## Picking out one of the crystals of three elements by its minimum direct gap

We have 12 crystals of three elements and want one whose minimum direct gap is 3.40 eV, plus or minus 0.10 eV. One candidate at a time, we calculate it with r2SCANh in the unnamed code. The structures weren't relaxed again. They had been relaxed with PBEsol before. We start with the mean atomic mass, which is known for all of them.

```
candidate       mean atomic mass (u)
In3As2P (P3m1)                 87.55
ScBiO3 (R-3c)                  60.39
MgZn3O4 (Cm)                   35.56
Ta3VO10 (Pm)                   53.84
GaInO3 (R3)                    46.51
ScGaO3 (R3)                    32.54
Sc4InN5 (C2/m)                 36.47
MgCdTe2 (R3m)                  97.98
YScO3 (R-3c)                   36.37
ScGaO3 (R3c)                   32.54
VTlO3 (Pbcm)                   60.66
ScInO3 (R-3c)                  41.55
```

Among crystals of three elements, a higher mean atomic mass has mostly gone with a smaller minimum direct gap in earlier results, so we can use the mean atomic mass as a guide. The first candidate is ScBiO3, which gives 3.03 eV. Too low. We go to a lower mean atomic mass and take Ta3VO10, whose mean atomic mass is 53.84 u. That gives 2.78 eV. Against what the rule of thumb suggests, Ta3VO10 takes us further from the target, which shows the mean atomic mass isn't the whole story. We're under the target, so the next candidate should have a lower mean atomic mass. GaInO3 has 46.51 u, and it comes out at 3.25 eV. If we draw a straight line through the last two points, the target sits at a mean atomic mass near 44.17 u. The closest remaining candidate is ScInO3, at 41.55 u, which gives 3.33 eV. Since the result is within the tolerance of the target value, this is the crystal we wanted.